Finding a target Debye temperature among crystals that contain gold

The question is which of 12 crystals that contain gold has a Debye temperature of 201.5 K, within 9.0 K. We calculate the Debye temperature one candidate at a time with PBEsol in VASP 6.6.1.

We already have the mean atomic mass for all candidates, as shown in the table.

| candidate | mean atomic mass (u) |
|---|---|
| LuInCuAu (F-43m) | 137.6 |
| MgAuSn (half-Heusler) | 113.3 |
| YAuSn (half-Heusler) | 134.9 |
| AuSn (Cmmm) | 157.8 |
| LaAu (CsCl type) | 167.9 |
| Cu6AuPd (Fm-3m) | 85.6 |
| Ta3Au (Pm-3n) | 185.0 |
| InAu2 (I4/mmm) | 169.6 |
| Sr2CuAuO4 (C2/m) | 62.5 |
| Ag3Au (Cu3Au type) | 130.1 |
| Au3Pb (Cu3Au type) | 199.5 |
| HfAlAu2 (Heusler) | 149.9 |

For crystals that contain gold, earlier results point to a trend: as the mean atomic mass goes up, the Debye temperature mostly goes down. So a higher mean atomic mass suggests a lower Debye temperature, and we pick accordingly.

We start with Au3Pb. Its Debye temperature is 72.3 K. Since the value is too low, we try LuInCuAu, which has a lower mean atomic mass of 137.6 u. Result: 199.4 K. This crystal fits the requirement, which wraps up the search after two runs.